Problem: find the biaxial strain in the (001) plane for which the calculated strain normal to the plane of HfTiW2Mo2 (Imm2) lies within 0.20 % of 2.26 %. Method: WC, in SIESTA. Only the following settings are available for runs: -2, -1, +1 and +2 %.

Starting at +1 %, we find -1.11 %.

At this stage the value is too low. Physics helps with the next step: a crystal that is stretched in a plane usually gets thinner across it. We therefore choose -2 %, which gives 2.34 %.

Since this is within the tolerance, the search is finished after two runs.